At which strain along [100] under uniaxial stress does the mean nearest-neighbour distance of Ru11Mo (Pmm2) reach 2.6593 Å, within 0.0003 Å? Calculations with CHGNet 0.3.0 in the chgnet package answer this. Settings other than 0, +1, +2 and +3 % are not available.

The search begins at +1 %, giving 2.6475 Å. Because stretching a crystal usually moves its atoms apart, a value that is too low calls for a move to +2 %. That setting gives 2.6583 Å. The change went the right way but not far enough. At +3 %, further on, the result is 2.6591 Å. The result is within the tolerance, so the search stops here, after three runs.